Using GPAW with r2SCAN, we locate the thickness of a hydrogen-capped film with (110) faces at which SiGe (zinc blende) reaches an electron affinity of 3.441 eV to within 0.040 eV. Before computing these values, we optimize the structures with PBE. The available settings are limited to 4, 9.9, 15.9 and 21.8 Å.

The search begins at 4 Å, which gives 2.785 eV. Since the first run starts from the edge of the range and gives too low a value, the search can only move one way. The run with 9.9 Å follows and gives 3.348 eV. The value moves toward the target but does not reach it. We go further, to 21.8 Å, and obtain 3.564 eV. Between 9.9 Å and 21.8 Å, where the target lies, we try 15.9 Å and obtain 3.463 eV. This value is within the tolerance, which ends the search.